This search finds the strain along [0001] under uniaxial stress that gives NbN (WC type) a mean nearest-neighbour distance of 2.2312 Å, within 0.0006 Å. Each run is a MACE-MPA-0 calculation in MACE. Only the settings -1, -0.5, 0, +0.5 and +1 % can be computed.

Run one, at 0 %: 2.2341 Å. The current value is too high, and stretching a crystal usually moves its atoms apart. This points to -1 % as the next setting. It gives 2.2285 Å. A straight line through the two latest results meets the target near -0.52 %, so the next run uses -0.5 % and gives 2.2313 Å. The result lies close enough to 2.2312 Å, within the tolerance, and the search is complete.